A search was undertaken among 10 crystals that contain molybdenum for a Young's modulus of 101.10 GPa, within 10.00 GPa. Candidates are treated individually, with r2SCAN in GPAW 26.7.0. The candidates and their formation energies, as known from earlier calculations, are summarised below.

| candidate | formation energy (eV/atom) |
|---|---|
| VMoSi2Ge2 (Aem2) | -0.2357 |
| WMo (CsCl type) | -0.0074 |
| Cd6Mo (Fm-3m) | 0.1223 |
| Zn6Mo (Fm-3m) | -0.0384 |
| WMo (Cmmm) | -0.0007 |
| NbAl6Mo (Cmmm) | -0.3963 |
| MoSi2 (I4/mmm) | -0.4620 |
| VMoSi4 (Cmme) | -0.4179 |
| MoB2 (P6/mmm) | -0.2735 |
| VMoGe4 (Cmme) | -0.1133 |

For crystals that contain molybdenum, a higher formation energy has mostly been accompanied by a lower Young's modulus in earlier results. This relation is used to direct the search.

The search started from Zn6Mo, for which the calculated Young's modulus is 131.96 GPa. Since the value exceeds the target, the next candidate was chosen with a higher formation energy. This is WMo (Cmmm), at -0.0007 eV/atom, and the result was 365.35 GPa. Against expectation, the value for WMo (Cmmm) lies further from the target, so the formation energy cannot account for everything. The search is continued nonetheless. As the value is too high, the search moved to a higher formation energy, taking Cd6Mo (0.1223 eV/atom). The outcome was 99.22 GPa. This crystal meets the requirement, and the search is accordingly closed.